Question: at which share of Ru replaced by Co does the volume per atom of AlRu (CsCl type) reach 11.832 Å³, within 0.100 Å³? The answer is obtained from PET-MAD-S 1.6 calculations in UPET 0.3.1. Calculations are available only at 0, 25, 50, 75 and 100 %.

The search begins at 0 % with a result of 13.242 Å³. The value from the first run, taken at the outermost setting, was too high. This left one side of the range open, and 25 % was tried next, with the result 12.850 Å³. The straight line through the previous two results meets the target at roughly 90 %, so the next run is at 100 %, the closest setting available. It gives 11.219 Å³. A straight line through the last two results puts the target near 72 %. At 75 %, the nearest setting available, the value is 11.878 Å³. This meets the target within the tolerance. No further runs were made.

Runs are tabulated below in the sequence in which they were performed.

| share replaced (%) | volume per atom (Å³) |
|---|---|
| 0 | 13.242 |
| 25 | 12.850 |
| 100 | 11.219 |
| 75 | 11.878 |